Picking one of the crystals that contain indium by its band gap

There are 10 crystals that contain indium to choose from. The target is a band gap of 0.59 eV, with a tolerance of 0.10 eV. The candidates are calculated one after another with HSE06+D4 in the unnamed code. These calculations start from structures that had already been relaxed with PBE.

For all candidates, the mean atomic mass is already available. The following table lists it.

```
candidate  structure  mean atomic mass (u)
InSb            Immm                   118
InN         wurtzite                    64
GaIn2N3           Cm                    57
InSb           I-4m2                   118
AlInCu2O4      P-3m1                    42
AlGaIn2O6         Cm                    42
MgAlInO4         R3m                    33
InSb       NiAs type                   118
Cs2InCuI6      Fm-3m                   121
InCu7O4         C2/m                    52
```

We use a trend to guide the search. For crystals that contain indium, earlier results link a higher mean atomic mass to a smaller band gap in most cases. First, InSb (Immm) is calculated. The result is 0.00 eV. Since the value is too low, the search moves to a lower mean atomic mass. The next candidate is InN, with 64 u. It gives 0.56 eV. The target of 0.59 eV is met within the tolerance. The search over crystals took two runs.